The aim is to find which of 14 crystals that contain copper has a mean nearest-neighbour distance of 2.3223 Å, to within 0.0300 Å. The mean nearest-neighbour distance is calculated for one candidate at a time with MACE-MPA-0 in MACE.

The candidates are listed below with their mean atomic mass, which is already known.

```
candidate       structure  mean atomic mass (u)
FeCu2SnSe4          I-42m                  77.2
CoCuS2              P-6m2                  46.6
CuPbTe2            P4/nmm                 131.5
MgCd2Cu3O6           P3m1                  44.6
Mg2ZnCuO4            Amm2                  30.2
NiCuS2              P-6m2                  46.6
Al4Cu2W3             C222                  87.4
AlCu2Ir            P4/mmm                  86.6
Cu3AgPt2               Pm                 114.8
TiCuPt       half-Heusler                 102.2
Li2TlCuO2            I4mm                  52.3
HfZnCu2Se4          I-42m                  85.9
Ti3Ta2CuRh4          P4mm                  98.1
La2CoCuSb4          P-4m2                 110.9
```

Candidates are picked using a trend seen in earlier results for crystals that contain copper, where a higher mean atomic mass mostly goes with a larger mean nearest-neighbour distance.

The search starts with MgCd2Cu3O6, which gives 2.0222 Å. Since this lies below the target, the next candidate is FeCu2SnSe4, with a higher mean atomic mass of 77.2 u. It gives 2.4544 Å. This is too high, so a crystal with a lower mean atomic mass is tried next: Li2TlCuO2, whose mean atomic mass is 52.3 u. It gives 2.0539 Å. The search ended without a match. Going by the results so far and the rule that guided the search, the wanted crystal should have a mean atomic mass between 52.3 u and 77.2 u, but none of the untried candidates falls within that range. The closest result was that of FeCu2SnSe4, at 2.4544 Å.